The aim of this search is to find the biaxial strain in the (100) plane at which the in-plane stress of KNaHf4Bi2O12 (Pmm2) reaches -2.5 GPa, within 0.2 GPa. Each setting is checked by a calculation with SevenNet-l3i5 in SevenNet 0.13.0. Calculations are limited to a fixed set of settings, namely -1, -0.5, +0.5 and +1 %.

The search begins at +1 %, where the calculation gives 2.3 GPa. It is known that more stretching needs more tensile stress. With the value so far too high, the workflow continues on the side this indicates and calculates -0.5 %, which yields -1.2 GPa. A linear estimate based on the last two runs gives about -1.06 %, and the run at the nearest available setting, -1 %, results in -2.5 GPa. Since the result falls inside the tolerance, the search is complete after three runs.